For InCuO2 (R-3m), we look for the share of In replaced by Sc at which the lattice parameter a comes to 3.28 Å within 0.01 Å. All runs use PBEsol and are done in the unnamed plane-wave code. Runs can be done at 0, 33.3, 66.7 and 100 %, but not at any setting in between or beyond.

Our starting point is 66.7 %, which gives 3.24 Å.

Since the result is too low and the direction is not yet known, we make a second run at 100 %. The result is 3.20 Å.

Drawing a straight line through the last two points puts the target near 33 %, so we run at 33.3 %, the closest setting available, and get 3.28 Å.

This result is close enough, so no further runs are needed.